A screen of crystals with the antifluorite structure for a target elastic constant C12

The target is an elastic constant C12 of 57.52 GPa, within 5.00 GPa. The candidates are 11 crystals with the antifluorite structure. One candidate at a time is calculated with WC in SIESTA 5.4.2.

Earlier calculations give the volume per atom of each candidate. The table lists these values.

\begin{tabular}{lr}
\hline
candidate & volume per atom (Å³) \\
\hline
Zn2Sn & 21.17 \\
Ga2Au & 19.31 \\
Ga2Pt & 17.66 \\
Cu2Pt & 15.63 \\
Ti2Pt & 18.51 \\
Mg2Ge & 21.76 \\
Cu2Ru & 15.05 \\
Mg2Si & 21.53 \\
Zn2Pb & 23.26 \\
Zn2Ge & 17.50 \\
Al2Au & 18.42 \\
\hline
\end{tabular}

Among crystals with the antifluorite structure, a larger volume per atom mostly goes with a lower elastic constant C12. This rule comes from earlier results. It is used to pick the next candidate. Candidate one is Mg2Ge. The calculated value is 23.41 GPa. The target is higher. Hence Ga2Au is tried, whose volume per atom is smaller at 19.31 Å³. Its value is 75.42 GPa. The target is lower. Hence Zn2Sn is tried, whose volume per atom is larger at 21.17 Å³. Its value is 56.68 GPa. This crystal is the one that was looked for.